Calculations with PBEsol in VASP are used to find the pressure that brings the density of HfWMo2N4 (P3m1) to 12.615 g/cm³ within 0.020 g/cm³. Calculations are available only at the following settings: 0, 2.5, 5, 7.5 and 10 GPa.

The first run, at 0 GPa, gives 12.369 g/cm³. At this stage the result is too low. It is known that pressure raises the density. The search therefore moves to 2.5 GPa, where the value is 12.457 g/cm³. The linear estimate based on the last two runs is approximately 7.0 GPa. The closest setting that can be used is 7.5 GPa, and it yields 12.625 g/cm³. This meets the tolerance, and the search is complete after three runs.